Runs with MACE-MPA-0 in MACE are used to find the biaxial strain in the (010) plane that brings the strain normal to the plane of TaW5Mo2 (Pm) to 2.224 %, within 0.200 %. Calculations are available only at -2, -1, +1 and +2 %.

The first result, at +1 %, is -0.987 %. -1 % comes next and gives 1.026 %. It was chosen because the value so far is too low and a crystal that is stretched in a plane usually gets thinner across it. A linear estimate from the last two runs puts the target near -2.2 %. The closest available setting is -2 %, which gives 2.097 %. This is within the tolerance, so the search ends after three runs.